## The shear modulus across crystals of space group I-4: a search for one value

We search 10 crystals of space group I-4 for a shear modulus of 53.1 GPa, within 1.0 GPa, calculating one candidate at a time with PBEsol in the unnamed code. The table lists the mean nearest-neighbour distance of every candidate, taken from earlier calculations.

```
candidate    mean nearest-neighbour distance (Å)
HfZnCu2Se4                                2.4189
CuAgHgSnSe4                               2.4675
LiAgB2Te4                                 2.3871
LaYV2O8                                   1.8366
GaCu2BSe4                                 2.1981
CaGaInTe4                                 2.7323
GaInAg2Se4                                2.4939
Al4GaAs5                                  2.4552
InCu2BSe4                                 2.2269
AlCu2BSe4                                 2.1955
```

The choice follows a trend seen in earlier results for crystals of space group I-4. Those with a larger mean nearest-neighbour distance mostly have a lower shear modulus.

Our first choice, InCu2BSe4, yields 31.5 GPa. The result falls short, so we pick AlCu2BSe4, whose mean nearest-neighbour distance is smaller at 2.1955 Å. We obtain 38.2 GPa. Too low. A smaller mean nearest-neighbour distance should help, so we try LaYV2O8 (1.8366 Å) and get 53.6 GPa. That value matches the target, 53.1 GPa, and the search ends after three runs.